### Finding the biaxial strain in the (11-20) plane at which TaB2 (P6/mmm) reaches a wanted density

Using CP2K with PBE, we search for the biaxial strain in the (11-20) plane at which the density of TaB2 (P6/mmm) equals 12.595 g/cm³, allowing 0.030 g/cm³. Runs can be performed at -3, -2, -1 and 0 %, but not at any intermediate setting.

The first calculation, at 0 %, yields 12.262 g/cm³. The value we have is too low, and stretching a crystal usually lowers its density. This places the next run at -1 %, which returns 12.437 g/cm³. A linear estimate from the last two results points to about -1.9 %, so we run at -2 % and obtain 12.613 g/cm³. The result falls within the tolerance, and no further runs are needed.